## Picking one of the crystals of space group P31m by its band gap

Using HSE06 in VASP 6.6.1, we calculate the band gap of 9 crystals of space group P31m, one at a time, until we find one at 2.321 eV within 0.080 eV. The crystal structures had been relaxed beforehand with PBEsol. For every candidate, the mean atomic mass is known in advance and listed below.

```
candidate      mean atomic mass (u)
AlGa3In2As6                   76.28
Al2Ga3InSb6                   92.38
Mg2Zn3CdS6                    45.79
Tl4Au6S5                     143.98
Al3In3SbAs3P2                 69.49
Sc5AlN6                       27.98
Sn3TeSe5                      97.62
Pt3TeSe5                     123.08
Na2Cu3AgCl6                   46.43
```

Among crystals of space group P31m, a higher mean atomic mass usually goes with a smaller band gap, according to earlier results. This helps us decide which candidate to try next.

Our first calculation is for Pt3TeSe5, with a result of 0.000 eV. The result is below the target. We therefore move to a lower mean atomic mass and try Mg2Zn3CdS6 (45.79 u), which gives 3.426 eV. From a straight line through the previous two results, the target should sit at a mean atomic mass near 70.72 u. The best match left is Al3In3SbAs3P2, whose mean atomic mass is 69.49 u, and it gives 1.607 eV. Drawing a straight line through the last two results, we expect the target near a mean atomic mass of 60.19 u. The closest remaining candidate is Na2Cu3AgCl6, at 46.43 u, which gives 2.601 eV. At this point the search has run out of candidates. Based on what we have computed and on the rule we followed, a crystal with a mean atomic mass between 46.43 u and 69.49 u is what we need, yet no untried candidate has one. Of everything computed in four runs, Na2Cu3AgCl6 came closest with 2.601 eV.